The aim is to find, among 13 crystals of four elements, one with a transverse speed of sound of 2.09 km/s within 0.09 km/s. Candidates are calculated one after the other with LDA in VASP 6.6.1. The following table gives each candidate with its volume per atom, taken from earlier calculations.

```
candidate           volume per atom (Å³)
Ga3InSbP3 (R3m)                    22.79
ZnIn2Se2S2 (Cmm2)                  24.12
GaBSbP (P3m1)                      18.62
SiGeSnN4 (P2_1/m)                  12.79
ScAl2InN4 (Pmmm)                   10.12
Al5Ni2Cu2Pt (P3m1)                 13.73
Ga5SbAs2P2 (I-4m2)                 22.11
TaNb2CN2 (Immm)                    10.54
Cd4Te2SeS (Pmm2)                   29.22
AlGa4As3P2 (R3m)                   21.18
Cs2NaScF6 (Fm-3m)                  15.83
Cs2Sn2Br3Cl3 (Cm)                  34.11
MgZn2CdO4 (P-4m2)                  12.40
```

The choice is guided by earlier results for crystals of four elements, in which a larger volume per atom mostly coincides with a lower transverse speed of sound.

We start with Ga3InSbP3, which gives 2.88 km/s. This is too high, so a crystal with a larger volume per atom is next: Cd4Te2SeS, with a volume per atom of 29.22 Å³. It gives 1.64 km/s. A straight line through the last two results puts the target at a volume per atom of about 26.89 Å³. Of the remaining candidates, ZnIn2Se2S2 comes nearest (24.12 Å³) and gives 2.12 km/s. With a result inside the tolerance, this is the crystal sought, found after three runs.